**Which of the crystals of three elements has the wanted shear modulus**

Using UPET 0.3.1 with PET-OMat-S, we calculate the shear modulus of 13 crystals of three elements one at a time, until one reaches 75 GPa within 4 GPa. Before starting, it helps to recall the volume per atom of the candidates, known from earlier calculations:

```
candidate	structure	volume per atom (Å³)
GdAlCu	P6_3/mmc	20.3
HfZn2Ga	P4/mmm	16.5
TiCo6W	P-6m2	11.5
MoP2O8	Pnnm	13.9
CoRuSi	half-Heusler	13.8
AgAu5Pt6	I4mm	16.7
Pb7TeSe6	C2/m	30.8
FeNi2Pt2	Imm2	13.2
Zr2FeAu3	R-3m	18.1
Ta2CrN3	P-6	10.7
VReSi4	C2/m	12.9
In6Sb5As	Cm	35.3
YAlN2	P-6m2	14.2
```

To choose among the candidates, we use a trend seen in earlier results for crystals of three elements: those with a larger volume per atom mostly show a lower shear modulus.

Our starting candidate is CoRuSi. Its shear modulus turns out to be 31 GPa.

That lies below the target, so we look for a smaller volume per atom. The choice is Ta2CrN3, whose volume per atom is 10.7 Å³, and the result is 117 GPa.

A linear estimate gives a volume per atom of about 12.2 Å³. Among the remaining candidates, TiCo6W comes closest at 11.5 Å³. It gives 115 GPa.

The result is above the target. We therefore choose a candidate with a larger volume per atom, namely FeNi2Pt2 at 13.2 Å³, and obtain 77 GPa.

The result lies within the tolerance, which makes this the crystal sought. No further candidates need to be checked.